Setting the lattice parameter c of HfO2 (rutile) with the share of O replaced by N: a worked example

Here is our question. At which share of O replaced by N does the lattice parameter c of HfO2 (rutile) reach 3.2172 Å, within 0.0009 Å? We answer it with PBEsol calculations in the unnamed plane-wave code. Keep in mind that only a few settings are available. They are 0, 6.25, 12.5 and 25 %.

Our starting point is 6.25 %. There the calculation gives 3.2147 Å. The value falls short of the target. To learn which way to go, we need another point. At 0 % we obtain 3.2097 Å.

The result moved in the wrong direction. The next run is on the other side, at 25 %. It gives 3.2321 Å. Runs at 6.25 % and 25 % enclose the target. The next setting, 12.5 %, sits between them. It yields 3.2191 Å. Between 6.25 % and 12.5 % there are no more settings to try. The target of 3.2172 Å sits between their two results. Both results fall outside the tolerance. We report 12.5 % as the closest, with 3.2191 Å. A straight line through both results meets the target near 9.8 %.

The table below lists every run described above, in the order in which it was made.

```json
[
  {"share replaced (%)": 6.25, "c (Å)": 3.2147},
  {"share replaced (%)": 0, "c (Å)": 3.2097},
  {"share replaced (%)": 25, "c (Å)": 3.2321},
  {"share replaced (%)": 12.5, "c (Å)": 3.2191}
]
```